A search for band gap among crystals of three elements

The aim is to find, among 9 crystals of three elements, one with a band gap of 1.70 eV, give or take 0.10 eV. Candidates are calculated one by one with r2SCAN+D3(BJ) in GPAW. Before these calculations, the crystal structures were relaxed with PBEsol. Each candidate's mean atomic mass is already available. Here they are.

```
candidate         structure  mean atomic mass (u)
SrMg2Sb2              P-3m1                 75.95
Ga2HgS4                 I-4                 66.90
Na4SeS                 Pmmn                 33.83
BaLiF3     cubic perovskite                 40.25
Li5Br4F              I4/mmm                 37.33
SnSiO4                 P2_1                 35.13
MgZn2O3              I4/mmm                 33.84
Al2InSb3              I-4m2                 89.01
Ga4AsN3               P-43m                 49.48
```

Previous results for crystals of three elements point to a simple pattern. Where the mean atomic mass is higher, the band gap is mostly smaller, and the search follows that. First up is Li5Br4F, which gives 4.49 eV. That is too high, so a crystal with a higher mean atomic mass is next: Ga2HgS4, whose mean atomic mass is 66.90 u. It gives 2.19 eV. A linear estimate from the last two results points to a mean atomic mass of about 73.20 u. The closest remaining candidate is SrMg2Sb2 (75.95 u), which gives 1.31 eV. Result: no crystal found. The expected mean atomic mass is somewhere between 66.90 u and 75.95 u, going by the data so far and the rule used to pick candidates. No untried candidate lies in that interval. For reference, the closest value came from SrMg2Sb2: 1.31 eV.